# Change in volume per atom of Pb2SeS (P4/mmm) as a function of pressure

For Pb2SeS (P4/mmm), the pressure is varied until the change in volume per atom is within 0.20 % of -1.86 %. All runs use PBE in ABINIT. Calculations are available only at 1, 2, 3 and 4 GPa.

At 4 GPa, the first calculation yields -6.71 %. Result of the first run, at an extreme setting: too low. Settings on one side are therefore excluded, and 2 GPa is run next. It gives -3.63 %.

From the last two points, a straight line predicts the target at about 0.9 GPa. Running at 1 GPa, the nearest available value, gives -1.90 %. This value meets the target within the tolerance, and the search is finished after three runs.